The question is at which share of Si replaced by Ti the mean nearest-neighbour distance of SiO2 (P6_3/mmc) reaches 1.636 Å, within 0.008 Å. I answered it with rigid-ion Morse calculations in LAMMPS 22 Jul 2025. I can only run it at 0, 25, 50, 75 and 100 %.

The first run, at 25 %, gives 1.619 Å.

The value is below the target. With a single run the direction is unclear, so I tried 75 %. That gives 1.707 Å.

The results at 25 % and 75 % bracket the target. The next run was at 50 %, in between, and gives 1.639 Å.

That is close enough to the target of 1.636 Å, and I stopped there.

An interpolation between the runs places exactly 1.636 Å near 46.2 %.